Biaxial strain in the (10-10) plane needed for a chosen maximum zone-centre phonon frequency without LO shift in Ge (P6_3/mmc)

Question: at which biaxial strain in the (10-10) plane does the maximum zone-centre phonon frequency without LO shift of Ge (P6_3/mmc) reach 284 cm⁻¹, within 1 cm⁻¹? We answer this with r2SCAN calculations in the unnamed code. Runs can be done at 0, +1.2, +2.4 and +3.6 % and nowhere else. Any answer has to come from one of these settings.

The search begins at 0 %, with a result of 297 cm⁻¹. The opening run used one end of the settings. Its value is above what we want. Only the settings on one side can help now. With +1.2 %, the result is 290 cm⁻¹. Drawing a straight line through the last two results gives about +2.2 %. The next run is at +2.4 %, the nearest option. The result is 287 cm⁻¹. The last two runs suggest, by a straight line, a setting of about +3.6 %. The closest we can use is +3.6 %. It gives 284 cm⁻¹. That is within the tolerance of the target. The search ends here.